I want to find the strain along [001] under uniaxial stress at which BAs (zinc blende) has a volume per atom of 13.620 Å³, to within 0.010 Å³. The runs use PBEsol in Quantum ESPRESSO. The calculations can be set up at 0, +0.8, +1.6 and +2.4 %, and at no other settings.

At 0 % the result is 13.554 Å³.

So far the result is too low. It is known that stretching a crystal usually gives it more volume. That points to +0.8 % as the next setting, and it gives 13.619 Å³.

The target of 13.620 Å³ is now met within the tolerance, so the search ends after two runs.